### On the choice of thickness of a film with (100) faces that gives TiAl2 (Cmmm) a desired mean nearest-neighbour distance

This section follows a search for the thickness of a film with (100) faces that gives TiAl2 (Cmmm) a mean nearest-neighbour distance of 2.728 Å, within 0.002 Å, the mean nearest-neighbour distance being calculated with r2SCAN+D3(BJ)-ATM in the unnamed code. Only the settings 3.9, 5.9, 7.8 and 9.8 Å are open to calculation, which means that the value in question has to be located within this fixed set.

Starting at 5.9 Å, one obtains 2.744 Å.

The value is above the target, and a single run leaves open which way to go. A further run is therefore made at 9.8 Å, with the result 2.728 Å.

The result falls within the tolerance of the target, and the search is complete after two runs.